# Searching films that contain germanium for a target work function

Sought: a crystal among 9 films that contain germanium with a work function of 4.11 eV, to within 0.03 eV. Calculations use r2SCAN in the unnamed code, one candidate after another. Earlier calculations give the mean nearest-neighbour distance of each candidate, as listed below.

| candidate | crystal structure | film | mean nearest-neighbour distance (Å) |
|---|---|---|---|
| TiSiGe(001) | P2/c | 9.0 Å | 2.5228 |
| YGe3(001) | Cmcm | 5.8 Å | 2.6039 |
| SnGeSiC(11-20) | R3m | 9.4 Å | 2.0527 |
| TiTaSi3Ge(110) | – | 8 Å, Ge at the surface | 2.5071 |
| Al6Ni5Ru5Ge4(110) | – | 10 Å, Ge at the surface | 2.4998 |
| CoNi2PtSi2Ge2(001) | – | 9 Å, Pt at the surface | 2.3546 |
| W2Si3Ge(010) | Amm2 | 6.9 Å | 2.5201 |
| RhGe(001) | P2_13 | 4.8 Å | 2.4678 |
| BaIrGe(100) | P4/nmm | 8.4 Å | 2.6631 |

For films that contain germanium, earlier results show that the work function is mostly smaller when the mean nearest-neighbour distance is larger, so the next candidate is chosen with that in mind. First up is TiTaSi3Ge(110), with a result of 4.25 eV. Since the value is too high, TiSiGe(001) follows, with its larger mean nearest-neighbour distance of 2.5228 Å. The result is 4.76 eV. Contrary to the rule of thumb, TiSiGe(001) lands further from the target. Mean nearest-neighbour distance alone does not decide the outcome, and the search continues. Since the value is too high, BaIrGe(100) follows, with its larger mean nearest-neighbour distance of 2.6631 Å. The result is 2.66 eV. By a straight line through the last two results, the target lies at a mean nearest-neighbour distance of roughly 2.5662 Å. Next is YGe3(001) (2.6039 Å), with a result of 4.10 eV. This crystal meets the target within the tolerance, which ends the search.